Finding the thickness of a film with (001) faces that gives TiO2 (I4_1/amd) the wanted minimum direct gap

Let's find which thickness of a film with (001) faces brings the minimum direct gap of TiO2 (I4_1/amd) to 2.182 eV, within 0.020 eV. The calculations use vdW-DF-C09 in SIESTA. We took the structures as relaxed with PBEsol and then ran the calculations on them. We can only run the calculation at a fixed set of settings, namely 4.8, 7.2, 9.6 and 12 Å.

At 12 Å, the first calculation comes out at 1.791 eV. So the opening run was at the edge of the range, and it gave too low a value. There is no room to go further out, which means every remaining candidate is on one side. We take 7.2 Å next and get 1.904 eV. That went the right way without reaching the target. Going further, to 4.8 Å, gives 2.172 eV. This is close enough to the target of 2.182 eV, and we can stop.